**Which of the crystals of the NiAs type that contain tellurium has the wanted density**

We search 12 crystals of the NiAs type that contain tellurium for one with a density of 6.75 g/cm³, within 0.20 g/cm³. Each candidate is calculated separately with PET-MAD-S 1.6 in UPET. The table lists the known mean atomic mass of every candidate.

| candidate | mean atomic mass (u) |
|---|---|
| RhTe | 115 |
| HgTe | 164 |
| TiTe | 88 |
| CdTe | 120 |
| GaTe | 99 |
| YTe | 108 |
| NbTe | 110 |
| ScTe | 86 |
| LaTe | 133 |
| PdTe | 117 |
| MgTe | 76 |
| PbTe | 167 |

Earlier results show a trend for crystals of the NiAs type that contain tellurium. A higher mean atomic mass usually comes with a higher density. We choose candidates with this in mind.

We calculate HgTe first and get 9.43 g/cm³. Above target. RhTe has a lower mean atomic mass, 115 u, and gives 9.52 g/cm³. RhTe goes the wrong way, against the rule of thumb. The mean atomic mass alone does not decide the result. Since the result is too high, the next candidate has a lower mean atomic mass: MgTe, at 76 u, giving 4.79 g/cm³. The linear estimate is a mean atomic mass of about 92 u. The closest remaining candidate is TiTe, at 88 u, which gives 6.82 g/cm³. This is the crystal we wanted. We stop here.